This search concerns AgBr (rock salt): which pressure brings its mean nearest-neighbour distance to 2.85 Å, within 0.01 Å? Each run is a calculation with r2SCAN in GPAW. Calculations are possible at 0, 1.5, 3 and 6 GPa and at no other settings.

The first run, at 0 GPa, gives 2.90 Å. The value obtained is too high. Physically, pressure usually brings the atoms closer together. The search accordingly proceeds to 1.5 GPa, with a result of 2.87 Å. A straight line through the last two runs reaches the target at about 2.5 GPa. The nearest setting available is 3 GPa, which gives 2.84 Å. This is within the tolerance, and the search ends here.